### A mean nearest-neighbour distance target and a screen of crystals that contain iron

To find a crystal among 9 crystals that contain iron with a mean nearest-neighbour distance of 2.4967 Å (within 0.0200 Å), I calculated candidates one at a time using PBE in VASP.

Below is the mean atomic mass of each candidate, which is known in advance.

| candidate | structure | mean atomic mass (u) |
|---|---|---|
| InFeO3 | R32 | 43.7 |
| CaFeO2 | Pmmm | 32.0 |
| FeO | C2/m | 35.9 |
| FeNi3 | I4/mmm | 58.0 |
| FeTe | NiAs type | 91.7 |
| Fe3CoB2 | Fmm2 | 41.3 |
| FeCo | Cmmm | 57.4 |
| LaFePtSi2 | I-4m2 | 89.2 |
| Fe5Ni3 | Cmmm | 56.9 |

To pick the next candidate, it helps that earlier results for crystals that contain iron show the mean nearest-neighbour distance mostly rising with the mean atomic mass: a higher mean atomic mass tends to mean a larger mean nearest-neighbour distance.

I began with LaFePtSi2 and got a mean nearest-neighbour distance of 2.5565 Å. To bring the value down, FeNi3 is next, as its mean atomic mass is lower (58.0 u). The result is 2.5034 Å. This crystal matches 2.4967 Å within tolerance, which ends the search.